The target is a mean nearest-neighbour distance of 2.5409 Å ± 0.0020 Å for FeCoNiPd (P2/m). The biaxial strain in the (001) plane is varied, and each setting is evaluated with PBEsol in VASP. Only the settings -0.5, 0, +0.5 and +1 % can be used for the runs.

At +1 %, the first calculation yielded 2.5534 Å. It is known that stretching a crystal usually moves its atoms apart. Because the current value is too high, 0 % was chosen next, and it yielded 2.5287 Å. A linear estimate from the last two results places the target near +0.49 %. The closest available setting is +0.5 %, which gave 2.5413 Å. This lies within the tolerance, and the search was completed.